**Screening of crystals that contain magnesium by band gap**

Among 10 crystals that contain magnesium, a crystal with a band gap of 2.78 eV, within 0.10 eV, is sought. Calculations with r2SCAN in VASP are carried out for one candidate after another. For each candidate, the mean nearest-neighbour distance had already been calculated. These values are collected in the table below.

| candidate | mean nearest-neighbour distance (Å) |
|---|---|
| KMgNiIO6 (P312) | 2.02 |
| Mg5CdTe6 (Cm) | 2.80 |
| LiMg2Ge (F-43m) | 2.89 |
| MgSnAs2 (P3m1) | 2.58 |
| NaMgAlS3 (C2/c) | 2.33 |
| BaMgSe2O7 (Ama2) | 1.85 |
| MgCd3 (Cu3Au type) | 3.10 |
| La2MgInAg4 (P4/mmm) | 3.12 |
| MgWPb2O6 (Fm-3m) | 2.12 |
| MgZn2S3 (P-3m1) | 2.55 |

In the earlier results for crystals that contain magnesium, the band gap was mostly smaller for crystals whose mean nearest-neighbour distance is larger. This trend guided the order in which candidates were examined.

First, La2MgInAg4 is calculated, giving a band gap of 0.00 eV.

The last value lies below the target. Moving to a smaller mean nearest-neighbour distance, MgWPb2O6 (2.12 Å) is calculated, and 2.79 eV is obtained.

The target 2.78 eV is thereby met, so this crystal was taken as the one looked for.